Task: find the biaxial strain in the (0001) plane at which Hf3Se5S (R3) has a band gap of 0.907 eV (tolerance 0.006 eV). Calculations are run with r2SCAN+D3(BJ) in GPAW 26.7.0. Runs are possible only at the following settings: -1, -0.5, 0, +0.5 and +1 %.

At +0.5 %, 0.897 eV is obtained. This is too low. The direction is not known from one run, so a second run is made at -0.5 %. It gives 0.826 eV.

Wrong direction. A run on the other side, at +1 %, gives 0.911 eV. The result lies within the tolerance of the target, so the search was ended after three runs. The interpolated setting for 0.907 eV is about +0.857 %.